# Finding the biaxial strain in the (11-20) plane for a target density in NbVCN (P3m1)

This search concerns NbVCN (P3m1) and its density. The target is 6.897 g/cm³, with a tolerance of 0.020 g/cm³. The setting to vary is the biaxial strain in the (11-20) plane, and the runs use PET-OMat-S in UPET. We can run calculations at the following settings only: -1.5, 0, +1.5 and +3 %.

A first calculation at 0 % yields 7.043 g/cm³. The current value is too high. From physics, stretching a crystal usually lowers its density. The search therefore moves to +3 %. This run gives 6.772 g/cm³.

A straight line through the last two runs reaches the target at about +1.6 %. The nearest available setting is +1.5 %. It gives 6.909 g/cm³. This value is close enough to 6.897 g/cm³. The search ends after three runs.